This entry searches 12 crystals that contain phosphorus for a minimum direct gap of 3.72 eV within 0.08 eV, calculating one candidate at a time by PBE+D3(BJ) in VASP 6.6.1. I list the formation energy of each candidate as found in earlier calculations.

| candidate | structure | formation energy (eV/atom) |
|---|---|---|
| P2S3 | P2_1/c | −0.1466 |
| AlPS4 | P-42c | −0.6581 |
| Mg2PCl | R3m | −0.8515 |
| SiPbAsP | R3m | 0.0907 |
| ZrPCl | P3m1 | −1.1615 |
| Bi2PICl2 | Pmn2_1 | −0.5863 |
| ZrHfP2Cl2 | Pm | −1.1461 |
| B3PN2 | Amm2 | −0.2754 |
| GaBP2 | R3m | −0.1597 |
| CuSbP2Se6 | C2 | −0.0996 |
| SnPF | P3m1 | −0.6908 |
| AsPN2F4 | Cm | −1.3287 |

Earlier results for crystals that contain phosphorus show that those with a higher formation energy mostly have a smaller minimum direct gap, and I use this to guide the choice.

A first calculation, for Bi2PICl2, gives a minimum direct gap of 1.08 eV. That is too low, so I turn to a crystal with a lower formation energy: AsPN2F4, whose formation energy is −1.3287 eV/atom. It gives 3.74 eV. With this result the crystal matches the target, and I stop.